The goal is the biaxial strain in the (0001) plane at which Mg2ZnO3 (P-3m1) has a volume per atom of 9.371 Å³, to within 0.020 Å³. Each run uses rigid-ion Morse in LAMMPS. The choice of setting is limited to -1.2, 0, +1.2 and +2.4 %.

The first run, at -1.2 %, gives 9.211 Å³. The value so far is too low. Since stretching a crystal usually gives it more volume, the next setting is +1.2 %. It gives 9.521 Å³.

The linear estimate from the last two runs is about 0.0 %. We take 0 %, the nearest available, and obtain 9.366 Å³. That is within the tolerance, so no further run is needed. Total: three runs.